Finding the biaxial strain in the (100) plane that gives MgZnO2 (P-4m2) the wanted mean nearest-neighbour distance

This memo records a search for the biaxial strain in the (100) plane at which MgZnO2 (P-4m2) reaches a mean nearest-neighbour distance of 1.955 Å, give or take 0.001 Å. All runs use PBEsol in Quantum ESPRESSO. I can run the calculation at -2, -1, 0, +1 and +2 % and at no other setting.

The first run, at 0 %, gives 1.970 Å.

The value so far is too high. Since stretching a crystal usually moves its atoms apart, I moved to -2 %, which gave 1.955 Å.

That is within tolerance, so I stopped there.